Finding one of the crystals that contain sulfur with the wanted mean nearest-neighbour distance

We have been working through 11 crystals that contain sulfur to find one with a mean nearest-neighbour distance of 2.537 Å, within 0.020 Å, by calculating the mean nearest-neighbour distance of each candidate in turn with MACE-MPA-0 in MACE 0.3.16. The mean atomic mass of every candidate is already known and is listed in the table below.

\begin{tabular}{lr}
\hline
candidate & mean atomic mass (u) \\
\hline
NbSn3Se2S6 (Cm) & 66.6 \\
BaNa2S2 (P-3m1) & 49.5 \\
CdCu2SnSeS3 (Cm) & 66.7 \\
BeS (wurtzite) & 20.5 \\
MgHg4S5 (I-4m2) & 98.7 \\
SrVS3 (P6\_3/mmc) & 46.9 \\
Li2ZnSnS4 (Pc) & 40.8 \\
MgPb2Se2S (Immm) & 104.8 \\
MgAg2SiS4 (I-4) & 49.5 \\
Mg2ScCuS4 (I-42m) & 35.7 \\
HfSiS (P4/nmm) & 79.5 \\
\hline
\end{tabular}

Within crystals that contain sulfur, earlier results show the mean atomic mass and the mean nearest-neighbour distance rising together for the most part, with a higher mean atomic mass mostly meaning a larger mean nearest-neighbour distance, and this informed the order of the search. Our starting point was Li2ZnSnS4, for which the calculation gave 2.389 Å. With the value below the target, we moved to BaNa2S2, whose mean atomic mass of 49.5 u is higher, and found 2.915 Å. Following a straight line through the previous two results, we looked for a mean atomic mass near 43.2 u. The best match left was SrVS3, with 46.9 u, and it gave 2.550 Å. That matches the target of 2.537 Å, and the search was complete.